Which of 11 crystals of space group R3m gives an elastic constant C12 of 35.8 GPa? We accept results within 5.0 GPa. Calculations use SevenNet-0 in SevenNet, one candidate at a time. The table below shows the volume per atom for each candidate. These values come from earlier calculations.

```
candidate   volume per atom (Å³)
Al2CuAg                   15.356
Li3ZnSn                   16.998
CaZnFe4O8                 11.815
HfTiCO                    11.238
GaIn6N7                   15.541
Sr2ClF3                   20.623
Ga2AsP                    22.193
Zn2Al2CdO6                11.508
TiTaSiC                   13.421
Hf2Ti2TaN5                10.683
GeSn2N4                   12.611
```

For crystals of space group R3m, earlier results link volume per atom and elastic constant C12. As the volume per atom rises, the elastic constant C12 usually falls. The choice follows that link.

The search begins with Zn2Al2CdO6, which gives 128.7 GPa. Above target. The next choice is Li3ZnSn, with a larger volume per atom of 16.998 Å³. Its result is 32.7 GPa. The result is close enough to the target. So this crystal is the one we wanted.